Among 13 crystals of space group C2/c, we look for one with a band gap of 5.622 eV, to within 0.200 eV. Candidates are calculated one after another with HSE06@PBE in GPAW. All calculations start from structures that had been relaxed with PBE.

For all candidates, the mean atomic mass is known in advance:

```
candidate  mean atomic mass (u)
Cd2As3I                    96.1
Mg3In2N4                   39.8
SbAsO5                     39.5
NaLiC2                     13.5
SbPO5                      33.2
Cs4SnO4                    79.4
Si2Ge                      42.9
Li2CO3                     12.3
ZnGeO3                     37.2
Li2ZrO3                    25.5
K3GaP2                     41.5
Ca3Al2N4                   25.6
Li2HfO3                    40.1
```

Earlier results hold a useful trend for crystals of space group C2/c. Their band gaps mostly fall as their mean atomic masses rise, so a higher mean atomic mass points to a smaller band gap, and this guides the choice.

The calculation for Si2Ge, the first candidate, gives 0.953 eV.

Too low, so we move to a lower mean atomic mass. For Li2CO3, with 12.3 u, the result is 7.218 eV.

A straight line through the last two points reaches the target at a mean atomic mass near 20.1 u. Closest among the rest is Li2ZrO3, with 25.5 u, giving 5.836 eV.

Linear estimate for the mean atomic mass: about 27.5 u. The nearest remaining candidate, Ca3Al2N4 at 25.6 u, gives 3.996 eV.

Outcome of the search: no crystal found. The guiding rule, applied to the data collected, narrows the mean atomic mass of the wanted crystal to the range from 25.5 u to 25.6 u. No candidate left untried has a mean atomic mass inside it. Closest so far: Li2ZrO3, at 5.836 eV.